### Identifying a crystal with the target formation energy among crystals of space group I4/mmm

We search 13 crystals of space group I4/mmm for a formation energy of -0.80 eV/atom, within 0.10 eV/atom, with one PBEsol calculation in VASP per candidate. For all candidates, the mean atomic mass is known beforehand and listed below.

```
candidate  mean atomic mass (u)
Rb2CdI4                   113.0
Fe2CoNi                    57.3
CaRh2Ge2                   78.2
LaNi2Sn2                   98.7
Sc2CuO4                    31.1
Cr2Tl                     102.8
EuReBiSb                  167.2
HfNb2CN2                   67.4
Ta2Mo3                    129.9
In2NiF4                    52.0
Ba3Zr2Te7                 124.0
FeNi4Pt3                  109.5
VO2                        27.6
```

The choice uses the trend found earlier for crystals of space group I4/mmm: a higher mean atomic mass mostly comes with a higher formation energy.

We start with HfNb2CN2, whose formation energy comes out as -1.20 eV/atom. Being too low, the result calls for a higher mean atomic mass. LaNi2Sn2, with 98.7 u, gives -0.56 eV/atom. The straight line through the last two results reaches the target near a mean atomic mass of 87.0 u. The nearest candidate left is CaRh2Ge2 (78.2 u), with -0.83 eV/atom. This is the crystal sought, and the search ends.